# Selecting one of the crystals that contain magnesium by mean nearest-neighbour distance

Which of 10 crystals that contain magnesium has a mean nearest-neighbour distance of 2.83 Å, within 0.03 Å? I calculated the mean nearest-neighbour distance with PET-OMat-S in UPET, one candidate at a time. The mean atomic mass of each candidate is already known and is listed below.

| candidate | structure | mean atomic mass (u) |
|---|---|---|
| Mg3Ga2N4 | C2/c | 29.82 |
| CeMg | CsCl type | 82.21 |
| MgCuSbBr | P4/mmm | 72.38 |
| Y3Mg4Sc | Im-3m | 51.11 |
| Mg2HgTe3 | Imm2 | 105.33 |
| Mg6Zn2PN | P4/mmm | 32.16 |
| MgHfTlAg | F-43m | 128.76 |
| Mg3S2 | R32 | 27.41 |
| Li2Mg3Au | P-3m1 | 47.29 |
| Mg8Te3SeS4 | P3m1 | 49.03 |

I relied on a trend seen in earlier results for crystals that contain magnesium: where the mean atomic mass is higher, the mean nearest-neighbour distance is mostly larger as well.

A first run for Mg6Zn2PN gives 2.41 Å. Since the result is too low, the next candidate has a higher mean atomic mass. I chose MgCuSbBr (72.38 u), which gives 2.67 Å. A straight line through the last two results puts the target at a mean atomic mass of about 97.13 u. Of the remaining candidates, Mg2HgTe3 comes closest (105.33 u), and it gives 2.83 Å. I therefore take this crystal as the answer to the search, after three runs in total.